## Screening crystals that contain potassium by transverse speed of sound

We search 14 crystals that contain potassium for a transverse speed of sound of 1.78 km/s, within 0.05 km/s. Each candidate is calculated in turn with PBEsol in Quantum ESPRESSO.

For each candidate, the mean atomic mass is known in advance. The values are:

| candidate | structure | mean atomic mass (u) |
|---|---|---|
| K5ICl4 | R-3m | 46.42 |
| K4H3Cl | Pm-3m | 24.36 |
| CsK3I4 | Pm-3m | 94.73 |
| K2BrCl | P4/mmm | 48.39 |
| RbK3F4 | Pm-3m | 34.84 |
| RbK2TaO8 | I-4 | 39.38 |
| K4CdSb2 | R-3m | 73.19 |
| K3AuO | Pm-3m | 66.05 |
| K2IBrO6 | R3m | 38.10 |
| KZnSb | P4/nmm | 75.41 |
| CsKNaAlH6 | F-43m | 22.80 |
| K4ICl3 | Pm-3m | 48.71 |
| KMgP | P4/nmm | 31.46 |
| Rb2KAuO | P4/mmm | 84.60 |

For crystals that contain potassium, a higher mean atomic mass mostly goes with a lower transverse speed of sound. The choice of candidate follows this.

A first calculation on RbK2TaO8 gives 1.89 km/s. The result exceeds the target. We move to K5ICl4, with a higher mean atomic mass of 46.42 u, and get 1.98 km/s. K5ICl4 did not follow the expected trend. Its result moved away from the target, so the mean atomic mass does not explain everything. The search continues. To bring the value down, a crystal with a higher mean atomic mass is chosen. This is K2BrCl (48.39 u), which gives 1.92 km/s. This is too high. A crystal with a higher mean atomic mass is next: K3AuO, with 66.05 u. It gives 1.81 km/s. This is the crystal sought. The search ends after four runs.